On the choice of strain along [100] under uniaxial stress for a specified density in Mn6ZnAgN2 (P4/mmm)

For Mn6ZnAgN2 (P4/mmm), the strain along [100] under uniaxial stress is sought at which the density equals 7.990 g/cm³ within a tolerance of 0.004 g/cm³. The calculations use PBEsol in VASP 6.6.1. At settings other than 0, +0.8, +1.6 and +2.4 %, no runs could be done.

Starting at 0 %, one obtains 8.076 g/cm³. The current result is too high, and stretching a crystal usually lowers its density. This fixes the side on which the next setting is chosen. At +1.6 % the calculation gives 8.022 g/cm³. By a linear estimate based on the last two runs, the target lies at about +2.55 %. The next run is therefore at +2.4 %, with the result 7.990 g/cm³. This lies within the tolerance, and the search ends after three runs.